**The biaxial strain in the (001) plane needed for a given volume per atom of Li4CrFe3O8 (P2/m)**

For Li4CrFe3O8 (P2/m), the task is to find the biaxial strain in the (001) plane at which the volume per atom comes to 9.224 Å³, give or take 0.020 Å³. The runs were done with CHGNet 0.3.0 in the chgnet package. One thing to be aware of is that the setting cannot be varied freely. Runs are possible at -2.4, -1.6, -0.8 and 0 % and at no other values.

At −2.4 %, the starting point, the result is 9.092 Å³.

The current result is too low, and stretching a crystal usually gives it more volume. Putting those two together, the next setting to try was −0.8 %. It gave 9.319 Å³.

A straight line through the last two runs reaches the target at about −1.47 %. The nearest setting available is −1.6 %, which gives 9.211 Å³.

This result is within the tolerance, which ends the search.